### Setting the uniaxial stress of HfCo6Si3Ge3 (P-6m2) by strain along [11-20] under uniaxial stress

At which strain along [11-20] under uniaxial stress does the uniaxial stress of HfCo6Si3Ge3 (P-6m2) reach −2.09 GPa, within 0.40 GPa? Calculations with MACE-MPA-0 in MACE 0.3.16 answer this question. Only the following settings are available for the runs: -1.5, -0.75, +0.75 and +1.5 %.

The search begins at +0.75 %, which gives 1.93 GPa.

Because more stretching needs more tensile stress, a value that is too high calls for a move toward −1.5 %. The run there gives −4.17 GPa.

A straight line through the last two runs reaches the target at about −0.73 %. The nearest available setting is −0.75 %, which gives −2.04 GPa.

With this, the search is complete after three runs.